Which of 11 crystals that contain magnesium has a band gap of 1.210 eV, within 0.090 eV, is determined with r2SCAN in GPAW 26.7.0, the band gap being calculated for one candidate at a time.

Earlier calculations give the following values of the formation energy for the candidates.

| candidate | structure | formation energy (eV/atom) |
|---|---|---|
| MgAlMo4 | C2/m | 0.0696 |
| Ca3MgSe4 | Pm-3m | −2.0567 |
| Mg2Cd2Te2SeS | Pmm2 | −0.9626 |
| Mg2ZnCd3S6 | P2/m | −1.0129 |
| MgCd3O4 | Amm2 | −1.5364 |
| Mg4IBr7 | Cm | −1.7290 |
| SrMgS2 | P4/mmm | −1.8870 |
| Mg3Ir | P6_3/mmc | −0.3335 |
| MgB2C2 | Pnnm | −0.2635 |
| CaMg2Sb2 | P-3m1 | −0.8882 |
| Mg2Cu | Fddd | −0.0986 |

For crystals that contain magnesium, a higher formation energy has mostly been found together with a smaller band gap. The next candidate is chosen on this basis.

A band gap of 0.000 eV is obtained for the first candidate, MgAlMo4.

The result falls short of the target, and a candidate with a lower formation energy is therefore chosen, namely Mg2Cd2Te2SeS (−0.9626 eV/atom). It yields 1.636 eV.

A formation energy of about −0.6938 eV/atom is estimated for the target by a straight line through the last two points. CaMg2Sb2, with −0.8882 eV/atom, comes nearest and yields 1.218 eV.

The target is met by this crystal, so no further candidates are examined.